For Al7Ga2As6P3 (Cm), the strain along [100] under uniaxial stress is varied until the minimum direct gap equals 1.744 eV within 0.010 eV. All runs use PBE+D3(BJ) in GPAW. Relaxation of the structures was done earlier, with PBEsol, a different method. Calculations are possible at -4.5, -3, -1.5 and 0 % and at no other setting.

At -4.5 %, the first result is 1.538 eV. An extreme setting was used first and produced a result below the target. Only one side of the range is left to search. -1.5 % gave 1.697 eV. A linear estimate from the last two runs puts the target near -0.6 %. The closest setting available is 0 %, which gives 1.745 eV. With this, the target of 1.744 eV is matched within the tolerance. The search ends here.